Here is how I searched 12 crystals that contain silicon for a formation energy of 0.4617 eV/atom, to within 0.1000 eV/atom. Each candidate was calculated separately with rSCAN in VASP. I already had the mean nearest-neighbour distance of every candidate from previous calculations, listed below.

```
candidate,structure,mean nearest-neighbour distance (Å)
HfSiC2,P3m1,1.94
NiPtSi,half-Heusler,2.38
AuSi4,Ccce,2.45
Si3Ge3N8,R-3m,1.89
PtIrSi2,Pmm2,2.43
VCoSi,half-Heusler,2.33
Si2GeSnO8,P1,1.69
Si5Ge3SnC3,P3m1,2.12
ZrTi2NbSi8,Pmm2,2.52
TaSi2B,P3m1,2.28
KAlSiO4,P31c,1.82
SiSn2Pb,R3m,2.69
```

The choice was guided by earlier results on crystals that contain silicon: those with a larger mean nearest-neighbour distance mostly also have a higher formation energy.

The first crystal I calculated was Si3Ge3N8, which gave −0.6512 eV/atom. Too low. Next I took TaSi2B, whose mean nearest-neighbour distance is larger (2.28 Å), and got 0.0962 eV/atom. A straight line through the last two results puts the target at a mean nearest-neighbour distance of about 2.47 Å. Of the crystals left, AuSi4 comes nearest (2.45 Å), and it gave 0.4073 eV/atom. So this one fits, and I did not need to look further.